The task was to find the biaxial strain in the (001) plane that brought the minimum direct gap of ZnSe (zinc blende) to 2.404 eV, within 0.001 eV. Calculations were done with HSE06@PBE in GPAW. Before these calculations, the crystal structures were relaxed with PBEsol. The available runs covered -2, -1, 0, +1 and +2 % and no other settings.

Starting at 0 %, we obtained 2.392 eV. Too low, with no direction known from one run: the next run was at −1 % and gave 2.401 eV.

The previous step fell short, so −2 %, further along, came next. It gave 2.404 eV. This was within the tolerance, and the search ended after three runs.